## Screening crystals that contain boron for a target estimated Vickers hardness

Among 15 crystals that contain boron, I looked for one with an estimated Vickers hardness of 4.12 GPa within 0.70 GPa, calculating the estimated Vickers hardness with PBEsol in VASP for one candidate at a time. The following table gives the previously calculated volume per atom for each candidate.

<table>
<tr><th>candidate</th><th>volume per atom (Å³)</th></tr>
<tr><td>B5As2P3 (R3m)</td><td>12.4</td></tr>
<tr><td>Ga3BAs4 (P-43m)</td><td>20.2</td></tr>
<tr><td>InB3P4 (I-42m)</td><td>14.3</td></tr>
<tr><td>GaInBP3 (Imm2)</td><td>18.4</td></tr>
<tr><td>B3AsP2 (Cmc2_1)</td><td>12.2</td></tr>
<tr><td>AlB2Sb3 (Imm2)</td><td>21.3</td></tr>
<tr><td>AlB2N3 (P3m1)</td><td>7.4</td></tr>
<tr><td>B4SbAs3 (P-43m)</td><td>14.7</td></tr>
<tr><td>GaBN2 (P3m1)</td><td>8.6</td></tr>
<tr><td>InBAs2 (R3m)</td><td>20.4</td></tr>
<tr><td>In2BSb2P (I-4m2)</td><td>25.5</td></tr>
<tr><td>AlGaBAs3 (P3m1)</td><td>19.7</td></tr>
<tr><td>Al2BP3 (P3m1)</td><td>17.5</td></tr>
<tr><td>Al5BSb6 (P3m1)</td><td>27.4</td></tr>
<tr><td>AlB2Sb3 (I-4m2)</td><td>21.4</td></tr>
</table>

Among crystals that contain boron, a larger volume per atom has in earlier calculations mostly gone together with a lower estimated Vickers hardness, and I relied on this to choose the next candidate.

I started the search with GaInBP3, whose estimated Vickers hardness came out as 7.92 GPa.

Since the result is above the target, the next candidate was AlB2Sb3 (Imm2), with a larger volume per atom of 21.3 Å³. This gave 8.19 GPa.

For AlB2Sb3 (Imm2) the value moved away from the target rather than toward it. The volume per atom therefore does not account for everything, but I kept using it as a guide. Since the result is above the target, the next candidate was In2BSb2P, with a larger volume per atom of 25.5 Å³. This gave 4.39 GPa.

This agrees with 4.12 GPa within the tolerance, so no further candidates needed to be examined.